Target: electron affinity equal to 3.900 eV within 0.040 eV, among 16 films with (11-20) faces that contain sulfur. Method PBEsol, code VASP, one candidate per run.

Each candidate already has a calculated band gap from earlier work. These are the values:

```
candidate           crystal structure                     film  band gap (eV)
CdPb3S4(11-20)                   R-3m                   10.2 Å           0.57
ZnBe3Se2S2(11-20)                 R3m                    7.2 Å           2.47
Zn3Hg2S5(11-20)                   R3m                    7.8 Å           1.49
B2CS(11-20)                       R3m                    7.2 Å           0.49
Zn2CdHgS4(11-20)                 P3m1                    9.8 Å           1.56
CdZnS2(11-20)                    P3m1                    9.8 Å           1.96
Zn4HgS5(11-20)                    R3m                    3.8 Å           2.28
CaPbTeS(11-20)                      –    9 Å, S at the surface           1.47
Cd2TeS(11-20)                    P3m1                    8.7 Å           1.56
MgS2(11-20)                      R-3m                    7.9 Å           1.15
K3Na2Bi5S10(11-20)                  –  10 Å, Na at the surface           1.09
Sn2TeS(11-20)                    R-3m                    8.5 Å           0.63
MgBeHgS3(11-20)                  P3m1                    3.9 Å           2.48
Mg2ZnS3(11-20)                  P-3m1                    5.4 Å           0.21
MgCdS2(11-20)                     R3m                    6.1 Å           2.39
AlTlSeS(11-20)                    R3m                    5.5 Å           2.04
```

In films with (11-20) faces that contain sulfur, the band gap and electron affinity have mostly moved in opposite directions in earlier results: a larger band gap, a smaller electron affinity. That is used to pick the next candidate. First candidate: CaPbTeS(11-20), with an electron affinity of 3.119 eV. Too low, so next a crystal with a smaller band gap: Mg2ZnS3(11-20) (0.21 eV), which gives 4.389 eV. Linear estimate from the last two points: band gap about 0.70 eV. Nearest candidate left: Sn2TeS(11-20) at 0.63 eV. Result: 3.895 eV. That is close enough to 3.900 eV to be within the tolerance, so this crystal is the one sought.